Tuning the lattice parameter a of CoNi6Pd (R-3m) through the pressure

This section asks which pressure gives CoNi6Pd (R-3m) a lattice parameter a of 3.99 Å, within 0.01 Å. Each run is an EAM calculation in LAMMPS 22 Jul 2025. We can run calculations at 0, 5, 10 and 20 GPa, and at no other settings.

We start at 10 GPa, which gives 3.95 Å.

So far the value is too low. Since pressure usually shortens the lattice parameters, the next run moves to the side that this points to, with 5 GPa, and gives 3.99 Å.

This is close enough to the target of 3.99 Å, within the tolerance, and the search ends after two runs.